The goal: among 16 crystals that contain calcium, find a band gap of 2.30 eV. Within 0.30 eV is fine. The band gap comes from HSEsol, run in the unnamed plane-wave code, candidate by candidate. The geometries here were relaxed with PBEsol first. These calculations used them as they were.

We don't have to calculate the mean atomic mass. It's already known for every candidate:

| candidate | mean atomic mass (u) |
|---|---|
| Ca3VO4 (Pm-3m) | 29.40 |
| CaF2 (Pmc2_1) | 26.02 |
| CaSbCN (R3m) | 46.96 |
| Ca2ZrTiO6 (P4/mmm) | 31.52 |
| Ca5Zn2O7 (C2/m) | 31.65 |
| CaTiAsBr (Pmm2) | 60.69 |
| CaF2 (fluorite) | 26.02 |
| CaFeO2 (P4/mmm) | 31.98 |
| CaPb3Se2S2 (P4/mmm) | 110.47 |
| CaHfAsBr (Pmm2) | 93.35 |
| CaCoNiGe2 (I-4m2) | 60.59 |
| CaTiO3 (R-3) | 27.19 |
| CaZn5O6 (P3m1) | 38.58 |
| CaCoO2 (P4/mmm) | 32.75 |
| CaRuO3 (Imma) | 37.83 |
| CaTiO3 (P4mm) | 27.19 |

Earlier results on crystals that contain calcium tell us something. Mean atomic masses and band gaps mostly move in opposite directions there. A higher mean atomic mass points to a smaller band gap. That guides the search.

First candidate: CaHfAsBr. Result: 0.00 eV.

The value is too low, so we move to a lower mean atomic mass. We take CaTiAsBr (60.69 u) and get 0.00 eV.

That's below the target. We go for a lower mean atomic mass: CaZn5O6, with 38.58 u. Result: 2.40 eV.

Good. This is the crystal we wanted.